The question is which of 9 crystals of space group I4/mmm has a maximum instantaneous d-shell moment of 1.3 μB, within 0.1 μB. The maximum instantaneous d-shell moment was calculated for one candidate at a time, with PBEsol+DMFT in w2dynamics 1.1.5 on the bands of Quantum ESPRESSO 7.5. Structural relaxation was carried out separately, with PBEsol, prior to these calculations. The DMFT results are for the paramagnetic state at 600 K. Listed here is the maximum lasting d-shell moment of each candidate, as obtained in earlier calculations.

```
candidate   max. lasting moment of a d shell (μB)
Fe2CoPt                                     2.107
La2CuO4                                     0.165
LaRh2Ge2                                    0.070
Fe3Co5                                      1.628
BaMn2Si2                                    2.126
InCo4Sn2Sb                                  0.202
CrN                                         2.678
V8Cr                                        0.272
BaMn2Pb2                                    3.684
```

As a guide, earlier results for crystals of space group I4/mmm suggest that a larger maximum lasting d-shell moment usually goes with a larger maximum instantaneous d-shell moment, and candidates are chosen on that basis. Starting with Fe3Co5, the result is 2.3 μB. Since the result is above the target, I chose a crystal with a smaller maximum lasting d-shell moment, namely V8Cr (0.272 μB), which gave 2.0 μB. That is too high, so the next candidate should have a smaller maximum lasting d-shell moment: LaRh2Ge2, at 0.070 μB. It gave 1.2 μB. This crystal is accordingly the one that was being looked for, and no further candidates need to be examined.